The pressure at which the minimum direct gap of WMoS4 (C2/m) attains 1.446 eV, within 0.005 eV, was located by means of PBE+D3(BJ) calculations in GPAW. Runs are available at 0, 1.5, 3 and 6 GPa and at no other settings.

The first calculation, at 0 GPa, gave 1.547 eV. An extreme setting was used for the first run, and its value exceeded the target. The remaining candidates therefore all lay to one side of it. Moving to 3 GPa gave 1.493 eV. From a linear estimate through the last two runs, the target should be reached at roughly 5.6 GPa. At 6 GPa, the closest accessible setting, the value was 1.447 eV. With this value inside the tolerance, the search was concluded.